# The pressure at which Mg4CdO5 (Immm) reaches a given minimum direct gap

The question here is what pressure brings the minimum direct gap of Mg4CdO5 (Immm) to 2.818 eV, within 0.010 eV. Runs with PBEsol in GPAW 26.7.0 are used to find it. Calculations exist at 0, 2, 4 and 8 GPa. Settings in between were not run.

Starting at 8 GPa, the calculation gives 3.058 eV. The first run used a setting at one end of the available range, and its value came out too high. Only settings on one side of it remain, so the next run uses 4 GPa. It gives 2.924 eV. Drawing a straight line through the last two results puts the target near 0.8 GPa. The closest setting that can be used is 0 GPa, and it gives 2.780 eV. Since the results at 0 GPa and 4 GPa lie on either side of the target, a run is made at 2 GPa in between. The result is 2.854 eV. The search stops here without a setting that fits. The neighbouring settings 0 GPa and 2 GPa give results on both sides of 2.818 eV, but both are outside the tolerance. The closer of the two is 2 GPa, with 2.854 eV. A straight line between them suggests about 1.0 GPa as the point where the target would be met.